We look for the pressure at which Ca2GeO4 (I4/mmm) has a volume per atom of 11.288 Å³. A deviation of up to 0.040 Å³ is accepted. The calculations use r2SCAN in the unnamed code. The only settings that can be computed are 0, 5, 10 and 15 GPa.

The first setting tried is 0 GPa. The calculation gives 11.635 Å³. The last value was too high. It is known that pressure lowers the volume per atom. We therefore try 5 GPa. With this setting the result is 11.290 Å³. That meets the target of 11.288 Å³. No further runs are needed.